We need the pressure that brings the mean nearest-neighbour distance of La2GeI2 (R-3m) to 3.0601 Å, within 0.0060 Å. Runs are made with LDA in CP2K. Runs are possible at 0, 2, 4, 6 and 8 GPa only.

We begin at 0 GPa and get 3.1210 Å. Current result: too high. From physics, pressure usually brings the atoms closer together. So the search moves to 4 GPa. Result: 3.0573 Å. This falls within the tolerance, and the search is done.